**Finding the pressure that gives Si2GeSnO8 (Immm) the wanted volume per atom**

The aim is to locate the pressure for which Si2GeSnO8 (Immm) has a volume per atom of 9.036 Å³, accurate to 0.020 Å³, and SIESTA calculations at the PBEsol level serve this purpose. Only the settings 0, 3, 6, 9 and 12 GPa are accessible to the calculations, which restricts the comparison to these points.

The search begins at 3 GPa, where the result is 9.347 Å³. The result so far was too high, and since pressure lowers the volume per atom, the next run used 6 GPa, which gave 9.238 Å³. On a linear estimate the target lies at about 11.6 GPa, and at 12 GPa, the nearest setting available, one obtains 9.039 Å³. As this result falls within the tolerance around the target of 9.036 Å³, the search stopped at this point.

Taken together, these calculations are summarized below in the order in which they were made.

| pressure (GPa) | volume per atom (Å³) |
|---|---|
| 3 | 9.347 |
| 6 | 9.238 |
| 12 | 9.039 |